At which share of Sn replaced by Pb does the transverse speed of sound of CoSn2 (I4/mcm) come to 2.1 km/s, within 0.1 km/s? We answer this with PET-OMat-S runs in UPET. We can run the calculations only at 25, 50, 75 and 100 %.

At 100 % the calculation returns 1.4 km/s.

The first run sits at an end of the available settings and comes out too low. That leaves settings on one side only. Next is 50 %, which gives 1.9 km/s.

The linear estimate from the last two runs points to 30 %. We run at 25 %, the closest setting we have, and get 2.1 km/s.

The value is close enough to 2.1 km/s, so the search closes after three runs.